Which biaxial strain in the (001) plane gives Co2Pd (Immm) the right Fermi velocity

At which biaxial strain in the (001) plane does Co2Pd (Immm) reach a Fermi velocity of 2.853 ×10⁵ m/s, within 0.006 ×10⁵ m/s? We answer that by running PBEsol calculations in VASP. The runs are limited to -3, -1.5, 0, +1.5 and +3 %, with nothing in between.

The first run, at -1.5 %, gives 2.899 ×10⁵ m/s.
That's too high, and from one run we can't tell which way to go, so we try -3 %. It gives 2.948 ×10⁵ m/s.
A straight line through the last two runs hits the target at about -0.1 %. The nearest setting we can use is 0 %, which gives 2.883 ×10⁵ m/s.
From a straight line through the last two runs, the target should be around +1.4 %. We run at +1.5 %, the nearest available setting, and get 2.857 ×10⁵ m/s.
So we're within the tolerance, and that ends the search.